To find a surface energy of 0.620 J/m² within 0.030 J/m² among 14 films that contain tin, candidates are calculated one at a time with MACE-MPA-0 in MACE 0.3.16. Previously calculated mean nearest-neighbour distances of the candidates are given in the table below.

\begin{tabular}{lrrr}
\hline
candidate & crystal structure & film & mean nearest-neighbour distance (Å) \\
\hline
SnS(110) & Pnma & 9.5 Å & 2.5560 \\
Sr2TiSnO6(100) & I4/m & 5.6 Å & 2.0234 \\
SnSiO4(110) & I4\_1/amd & 9.3 Å & 1.7315 \\
Ni3CuSn2(001) & Immm & 12.8 Å & 2.5599 \\
CdSnS3(11-20) & R-3 & 6.6 Å & 2.4909 \\
MgSnO2(010) & P2\_1/m & 7.0 Å & 2.0357 \\
Ge3Sn2Te4Se(11-20) & R3m & 8.5 Å & 2.7959 \\
Ba2SnO4(001) & I4/mmm & 6.7 Å & 2.3111 \\
Cu3AuSn4(10-10) & P-3m1 & 3.6 Å & 2.6180 \\
Sn3Te2Se(10-10) & P-3m1 & 11.4 Å & 2.9658 \\
TiSnO4(010) & Cmmm & 6.7 Å & 1.9714 \\
SnPb2Se3(100) & I4/mmm & 8.6 Å & 2.8614 \\
AuSn4(001) & Ccce & 9.7 Å & 2.8174 \\
Ti2NiSn(100) & Ama2 & 4.6 Å & 2.4933 \\
\hline
\end{tabular}

Since earlier results for films that contain tin show that a larger mean nearest-neighbour distance mostly goes with a lower surface energy, the choice follows this trend. CdSnS3(11-20) comes first and gives 0.195 J/m². Being too low, the result calls for a smaller mean nearest-neighbour distance. Sr2TiSnO6(100), with 2.0234 Å, gives 0.879 J/m². Linearly, the last two results point to a mean nearest-neighbour distance of about 2.2004 Å. Among the remaining candidates, Ba2SnO4(001) (2.3111 Å) is closest. It gives 0.516 J/m². A smaller mean nearest-neighbour distance should raise the result, so MgSnO2(010) (2.0357 Å) is calculated next, giving 0.636 J/m². It is thus the crystal sought, identified after four runs.